# Ti2AlCo2Ir (Amm2): setting the mean nearest-neighbour distance by biaxial strain in the (100) plane

This entry tracks a search over biaxial strain in the (100) plane for Ti2AlCo2Ir (Amm2). The target is a mean nearest-neighbour distance of 2.5460 Å within 0.0008 Å, and each run uses vdW-DF-cx in SIESTA. Runs can be done at -0.75, 0, +0.75 and +1.5 % only.

The search starts at 0 %, which gives 2.5349 Å. With the value too low and the fact that stretching a crystal usually moves its atoms apart, +1.5 % is the next setting to run. It yields 2.5456 Å. Close enough to 2.5460 Å. Done after two runs.